# Finding the biaxial strain in the (001) plane that gives MgO (rock salt) the right density

At what biaxial strain in the (001) plane does MgO (rock salt) arrive at a density of 3.48 g/cm³, give or take 0.01 g/cm³? The search below answers this with r2SCAN calculations in VASP. Because runs can only be performed at 0, +1, +2 and +3 %, the question comes down to choosing among these settings.

The first run, at +2 %, gives 3.53 g/cm³. So far the result is too high. Physics offers a guide here: stretching a crystal usually lowers its density. Following that hint, the next run uses +3 % and yields 3.48 g/cm³. That falls inside the tolerance, which brings the search to a close.